Among 12 crystals of three elements, which one reaches a minimum direct gap of 5.023 eV within 0.200 eV? The minimum direct gap is calculated for a single candidate at a time, using HSE06 in VASP. All structures used here had first been relaxed with r2SCAN. The table below lists the known mean atomic mass of each candidate.

| candidate | structure | mean atomic mass (u) |
|---|---|---|
| LuVO4 | I4_1/a | 48.3 |
| Si2Ge3Sn | Imm2 | 65.5 |
| MgTiO3 | P4mm | 24.0 |
| NaCoO2 | R-3m | 28.5 |
| Si2Ge3Sn | Pmn2_1 | 65.5 |
| Ta3NbO10 | Cm | 56.8 |
| Ta2PdO6 | P-42_1m | 62.7 |
| AlBN2 | R3m | 16.5 |
| Ca5Se4S | Immm | 54.8 |
| LaCuS2 | R-3m | 66.6 |
| Ga3AlAs4 | R3m | 67.0 |
| Sc5In3N8 | P3m1 | 42.6 |

For crystals of three elements, earlier results suggest that the minimum direct gap is mostly smaller where the mean atomic mass is higher. We let this guide the search. Our first choice is Ta2PdO6. Its minimum direct gap is 1.688 eV. Since this falls short, the next candidate should have a lower mean atomic mass. We take MgTiO3, with 24.0 u, and get 4.977 eV. The value agrees with the target within the tolerance, and the search is complete after two runs.